Which of 12 crystals that contain manganese has a formation energy of −0.406 eV/atom, within 0.020 eV/atom? We calculate the formation energy one candidate at a time with PBEsol in GPAW. Below, each candidate appears with its mean atomic mass, which is already known.

| candidate | structure | mean atomic mass (u) |
|---|---|---|
| Mn2Ni4PdPt | Pmm2 | 80.8 |
| MnFe2CoPt2 | P4/mmm | 102.6 |
| NbMn2RuO6 | R3 | 40.0 |
| MnCoB2 | P2_1/m | 33.9 |
| V2MnCuTe7 | C2 | 101.2 |
| Mn2Te3 | R-3c | 98.5 |
| KMnFeAs2 | Cmme | 59.9 |
| MnPd6Pt | P4/mmm | 111.1 |
| MnCuTeSe | Cm | 81.3 |
| MnFe6Pd | P4/mmm | 62.1 |
| MnCoAs2P2 | P2/m | 54.3 |
| NaLiMn3Te4 | Cm | 78.3 |

For crystals that contain manganese, earlier results show that the formation energy is mostly higher where the mean atomic mass is higher. We let this guide the search.

For Mn2Ni4PdPt, the first crystal calculated, the formation energy is −0.121 eV/atom. That result is too high, so a crystal with a lower mean atomic mass comes next: MnFe6Pd, whose mean atomic mass is 62.1 u. It gives 0.116 eV/atom. MnFe6Pd does not follow the rule of thumb: its result lies further from the target. Other things besides the mean atomic mass matter, and the search continues. Since the result is too high, the next candidate has a lower mean atomic mass. I chose MnCoB2 (33.9 u), which gives −0.443 eV/atom. Drawing a straight line through the two latest results gives a mean atomic mass of about 35.8 u. We take NbMn2RuO6, at 40.0 u the closest of those left, and get −1.626 eV/atom. Contrary to the rule of thumb, NbMn2RuO6 takes us further from the target. The mean atomic mass is clearly not the only factor, and we continue. Because the result is too low, KMnFeAs2 is calculated next. Its mean atomic mass of 59.9 u is higher, and it yields −0.295 eV/atom. Following a straight line through the last two points, we look for a mean atomic mass near 58.2 u. That leads to MnCoAs2P2 (54.3 u), with a result of −0.414 eV/atom. That matches the target within the tolerance. This crystal is the one we were looking for.